The aim is to find which of 16 crystals of two elements has a density of 5.8 g/cm³, within 0.6 g/cm³. The density is calculated with SevenNet-l3i5 in SevenNet 0.13.0, one candidate at a time.

The following table lists the candidates together with their known mean atomic mass.

```
candidate             mean atomic mass (u)
LaIn2 (Imma)                           123
Co2Ru (CdI2 type)                       73
V2Mn (CdI2 type)                        52
NaS (CsCl type)                         28
Ga3Co (P4_2/mnm)                        67
CoAg (Cmmm)                             83
Au3Pt (C2/m)                           196
WSi2 (I4/mmm)                           80
Fe5Pd (P-6m2)                           64
Rb2Te (antifluorite)                   100
Fe4Co (I4/mmm)                          56
CdPt3 (Cu3Au type)                     174
ScAl (CsCl type)                        36
Li2O (Pn-3m)                            10
Li2As3 (C2/m)                           48
CuSe (zinc blende)                      71
```

In earlier results for crystals of two elements, candidates with a higher mean atomic mass have mostly had a higher density. This is used here to narrow the choice.

The search starts with Li2As3. Its calculated density is 3.5 g/cm³.

Since the last result is too low, CuSe is chosen next for its higher mean atomic mass of 71 u. The calculation gives 5.7 g/cm³.

That value is close enough to the target of 5.8 g/cm³, so this crystal is the one sought.